## Finding the biaxial strain in the (10-10) plane at which Si (P6_3/mmc) has a desired in-plane stress

Calculations with r2SCAN in VASP 6.6.1 were used to locate the biaxial strain in the (10-10) plane at which the in-plane stress of Si (P6_3/mmc) came to 2.95 GPa, within 0.70 GPa. Only the settings -3, -1.5, +1.5 and +3 % were available for the calculations.

The search began at -3 %, which gave -7.52 GPa. The next step followed from the fact that more stretching needs more tensile stress. Given that the value so far was too low, +1.5 % was evaluated and produced 3.29 GPa. This value fell within the tolerance, so the search was concluded after two runs.